I tried to identify which of 12 crystals that contain tellurium has a volume per atom matching 33.0 Å³ within 0.4 Å³. For this I ran PET-OMat-S calculations in UPET, one candidate at a time. The table below lists the mean atomic mass of each candidate, which was already known.

| candidate | structure | mean atomic mass (u) |
|---|---|---|
| Be4CdTeS4 | R3m | 40.43 |
| MnZn5Te6 | P3m1 | 95.62 |
| PTe3H | R-3 | 82.96 |
| MgCd3Te2Se2 | P3m1 | 96.83 |
| Hg4Te2SeS | P-42m | 146.07 |
| Ga2TeS | P4/mmm | 74.78 |
| HgCdTe2 | Pmc2_1 | 142.05 |
| La2NiSiTe6 | P4/mmm | 113.02 |
| Hg4TeSeS2 | Pmm2 | 134.13 |
| SrHfSb2Te2 | P4mm | 127.47 |
| Zn5Hg2TeS6 | R3m | 74.86 |
| Mg4Te3Se | Cm | 69.87 |

I chose the next candidate based on earlier results for crystals that contain tellurium, where a higher mean atomic mass usually comes with a larger volume per atom.

For Be4CdTeS4, the first candidate, I got a volume per atom of 18.0 Å³.

The value was too low. I therefore picked SrHfSb2Te2, with a higher mean atomic mass of 127.47 u, and got 29.1 Å³.

Since the result was below the target, I moved to a higher mean atomic mass and tried Hg4Te2SeS (146.07 u), which gave 32.8 Å³.

I took this crystal as the answer, having made three runs.